**Tuning the strain normal to the plane of WMo2Si6 (C222) by biaxial strain in the (010) plane**

Using GPAW 26.7.0 with PBEsol, runs at several values of the biaxial strain in the (010) plane are made until the strain normal to the plane of WMo2Si6 (C222) is within 0.1 % of 0.4 %. Runs are available only at the following settings: -1.5, -0.75, +0.75 and +1.5 %.

The first calculation is done at −1.5 % and comes out at 0.8 %. The value so far is too high. Since a crystal that is stretched in a plane usually gets thinner across it, the next setting to try is +0.75 %, and it gives −0.4 %. Drawing a straight line through the last two results puts the target near −0.75 %. The closest setting on offer is −0.75 %, and it gives 0.4 %. That is within the tolerance of the target, so the search ends after three runs in total.